## Pressure required for a given lattice parameter a in In2Ge2O7 (C2/m)

The search determines the pressure at which the lattice parameter a of In2Ge2O7 (C2/m) reaches 6.6328 Å to within 0.0030 Å, using PET-MAD-S 1.6+D3(BJ) calculations in UPET. The computed data cover only the settings 0, 1.5, 3 and 6 GPa.

The search starts at 3 GPa, with 6.6604 Å.

With the current value too high, the search moves to 6 GPa, because pressure usually shortens the lattice parameters. This setting gives 6.6328 Å.

This meets the target within the tolerance and concludes the search.